For SiSn (Imm2), a density of 4.614 g/cm³ is targeted, with a tolerance of 0.009 g/cm³. The biaxial strain in the (001) plane is varied, and each setting is calculated with PBEsol in VASP 6.6.1. Each calculation must use one of the settings -1.2, 0, +1.2 and +2.4 %. Settings outside this list are not available.

At 0 %, the result is 4.551 g/cm³. The value obtained so far was too low. It is known that stretching a crystal usually lowers its density. The next run therefore used -1.2 %, on the side this points to. It gave 4.614 g/cm³. This value is within the tolerance. The search ends after two runs.